Setting the strain along [100] under uniaxial stress to get the target transverse strain for Zn2GeSnN4 (Pc)

The question was what strain along [100] under uniaxial stress brings the transverse strain of Zn2GeSnN4 (Pc) to 0.6 %, give or take 0.1 %. I searched for the answer with PBEsol in VASP 6.6.1. Of all the settings, only -2, -1, +1 and +2 % are open to me for runs.

My first run, at +2 %, gave -0.4 %.

The value so far was too low. Since a crystal that is stretched in one direction usually shrinks across it, I knew which side to go to, and the next run at +1 % gave -0.2 %.

The last two runs, joined by a straight line, point to about -3.0 %. I went with -2 %, the closest I could do, which gave 0.5 %.

This meets the target of 0.6 % within the tolerance, and I ended the search after three runs.